# Which of the crystals of two elements comes closest to the wanted minimum direct gap

Candidates from a set of 13 crystals of two elements are calculated in turn, with DD-RSH-CAM in VASP 6.6.1, until one has a minimum direct gap within 0.40 eV of 12.73 eV. The geometries come from an earlier relaxation with HSE06+D3.

For all candidates, the mean atomic mass is known in advance. The values are as follows.

```
candidate       mean atomic mass (u)
CS2 (P4_2/mnm)                    25
GeBr3 (R-3)                       78
HgI (I4/mmm)                     164
CO2 (Pa-3)                        15
CS2 (rutile)                      25
CO2 (rutile)                      15
MoSe2 (R3m)                       85
N2O (Pnma)                        15
InSe (R3m)                        97
GeCl3 (R-3)                       45
GeI3 (R-3)                       113
WS2 (R3m)                         83
H4C5 (P2_1/c)                      7
```

Earlier results for crystals of two elements show that those with a higher mean atomic mass mostly have a smaller minimum direct gap. This guides the choice. Starting with MoSe2, the result is 2.03 eV. A value below the target calls for a lower mean atomic mass. The choice is CO2 (Pa-3), whose mean atomic mass is 15 u, and its result is 12.69 eV. The target is reached with CO2 (Pa-3), at 12.69 eV, after two runs.